This entry determines the biaxial strain in the (110) plane at which the product of resistivity and mean free path of Al2Pt (antifluorite) reaches 8.219 ×10⁻¹⁶ Ω m², within 0.006 ×10⁻¹⁶ Ω m², using PBEsol calculations in GPAW 26.7.0. Of all possible settings, only 0, +0.8, +1.6 and +2.4 % are covered by calculations.

A first calculation at +0.8 % returns 8.198 ×10⁻¹⁶ Ω m².

The result falls short of the target. To find the direction, a second run follows at +2.4 % and yields 8.273 ×10⁻¹⁶ Ω m².

A straight line through the last two runs reaches the target at about +1.25 %. The nearest available setting is +1.6 %, which gives 8.216 ×10⁻¹⁶ Ω m².

The search is complete after three runs, since the result lies within the tolerance.

The runs described above are listed below in the order in which they were made.

```
strain (%)	resistivity × mean free path (×10⁻¹⁶ Ω m²)
0.8	8.198
2.4	8.273
1.6	8.216
```